Among 13 crystals of three elements, we want one whose effective hole mass is 0.752 mₑ, within 0.050 mₑ. The effective hole mass is calculated for each candidate in turn, with PBEsol in FLEUR. The band gap for each candidate is already known from earlier calculations:

```
candidate     structure  band gap (eV)
MgHgS2              R3m           0.69
LuYO3             P-3m1           4.02
CaMg2Bi2          P-3m1           0.51
KInSe2           I4/mcm           1.67
Na8Se3S           Pm-3m           2.09
GeSnS2               Pm           0.36
ZrPdGe     half-Heusler           0.69
PbIF             P4/nmm           1.83
TeSO6               R-3           1.39
Al3InP4           P-43m           1.64
MgGeO2           P2_1/m           2.12
ZrSi3C4            P3m1           0.50
Na4H3F            Pm-3m           3.65
```

The choice is guided by earlier results for crystals of three elements, where a larger band gap usually came with a larger effective hole mass. First up is MgHgS2, with an effective hole mass of 0.263 mₑ. That is too low, so we move to a crystal with a larger band gap: Al3InP4, at 1.64 eV. It gives 0.352 mₑ. Too low. Next is MgGeO2, whose band gap is larger at 2.12 eV, and it gives 1.052 mₑ. A straight line through the last two results puts the target at a band gap of about 1.91 eV. Of the crystals left, PbIF comes nearest, at 1.83 eV, and it gives 0.894 mₑ. A linear estimate from the last two points lands at about 1.57 eV for band gap. The closest remaining candidate is KInSe2 (1.67 eV), which gives 0.780 mₑ. This crystal fits the requirement, which wraps up the search after five runs.